Which of the crystals that contain scandium has the band gap I was after

Which of 13 crystals that contain scandium has a band gap of 0.953 eV, within 0.200 eV? I worked through them one at a time with AM05 calculations in VASP 6.6.1. The structures were relaxed beforehand with PBE, not with the method used for these values.

I started from the mean atomic mass, which is known for all candidates:

\begin{tabular}{lr}
\hline
candidate & mean atomic mass (u) \\
\hline
YScIn (P3m1) & 83 \\
Sc4In3N7 (R-3m) & 44 \\
CsRbKScH6 (F-43m) & 31 \\
LaSc2GaO6 (R3) & 39 \\
Y3ScAl6In2N12 (P31m) & 36 \\
LiScF4 (R-3m) & 21 \\
Sc8AlGaN10 (R-3m) & 30 \\
Y3Sc2Al6InN12 (P31m) & 33 \\
ScRu (CsCl type) & 73 \\
YScAl2N4 (P3m1) & 30 \\
ScAlGa4N6 (Cm) & 36 \\
ScNbC2 (R-3m) & 40 \\
Sc5AlN6 (P31m) & 28 \\
\hline
\end{tabular}

I chose the next candidate using a trend from earlier results: for crystals that contain scandium, a higher mean atomic mass mostly means a smaller band gap.

I started with Y3Sc2Al6InN12, which gives 2.010 eV. Since the value is too high, the next choice is Sc4In3N7, whose mean atomic mass is higher at 44 u. The result is 0.957 eV. This crystal is the one I was searching for.